Calculations with LDA in VASP are used to find which of 10 crystals of space group Cmmm has a Fermi velocity of 7.43 ×10⁵ m/s to within 0.10 ×10⁵ m/s, treating one candidate at a time. The table below lists the mean nearest-neighbour distance of each candidate, as obtained in earlier calculations.

```
candidate  mean nearest-neighbour distance (Å)
TiVSi2                                  2.4868
MgW                                     2.6791
TaMo                                    2.7184
ZrTi2O                                  2.1110
ZrTiSi2                                 2.6126
Ni2CuRh                                 2.5041
HfTiSi2                                 2.6093
W2SiGe                                  2.5342
TiRe                                    2.6074
CuRuMo2                                 2.6427
```

In earlier results for crystals of space group Cmmm, the Fermi velocities and mean nearest-neighbour distances mostly rise together: a larger mean nearest-neighbour distance goes with a higher Fermi velocity. The search draws on this. The first candidate is TiRe, with a calculated Fermi velocity of 4.80 ×10⁵ m/s. Because the result lies below the target, the choice falls on a crystal with a larger mean nearest-neighbour distance, namely TaMo (2.7184 Å). The calculated value is 7.43 ×10⁵ m/s. This satisfies the tolerance, so the crystal is the one sought. The search required two runs in total.